Here the search runs over 9 crystals of space group P4/mmm that contain chlorine: the aim is an elastic constant C11 of 79 GPa, within 4 GPa, and each candidate is calculated on its own with PBEsol in the unnamed code. Previous calculations supply the mean nearest-neighbour distance of all the candidates, gathered in the table below.

| candidate | mean nearest-neighbour distance (Å) |
|---|---|
| MgZr2N3Cl | 2.213 |
| Cs2AuPCl6 | 2.654 |
| Ag2ClF | 2.505 |
| BaSrBiCl | 3.300 |
| MgZr2P3Cl | 2.587 |
| LaSc2S4Cl | 2.527 |
| Li6BrClO2 | 2.095 |
| MgZr2As3Cl | 2.632 |
| BaSrAsCl | 3.155 |

Earlier results for crystals of space group P4/mmm that contain chlorine show that those with a larger mean nearest-neighbour distance mostly have a lower elastic constant C11, which helps to guide the choice.

The search opens with MgZr2As3Cl, and the result is 143 GPa.

That is too high, so the next candidate should have a larger mean nearest-neighbour distance: BaSrAsCl, with 3.155 Å. It gives 64 GPa.

The last result is too low. Going to a smaller mean nearest-neighbour distance means Cs2AuPCl6, with 2.654 Å, and its result is 79 GPa.

With that result, the search has found its crystal, after three runs.